Which biaxial strain in the (100) plane gives TaNb5N6 (Pmm2) a strain normal to the plane of 0.300 %? A deviation of up to 0.070 % is accepted. The strain normal to the plane is calculated with PBEsol in GPAW 26.7.0. The available settings are -1, -0.5, +0.5 and +1 %. No others can be computed.

At +1 %, the result is -0.661 %. The value so far is too low. Since a crystal that is stretched in a plane usually gets thinner across it, the next setting is +0.5 %. It gives -0.363 %. Assuming a straight line through the last two runs, the target falls at about -0.61 %. The nearest setting, -0.5 %, gives 0.294 %. Close enough to the target of 0.300 %. The search ends after three runs.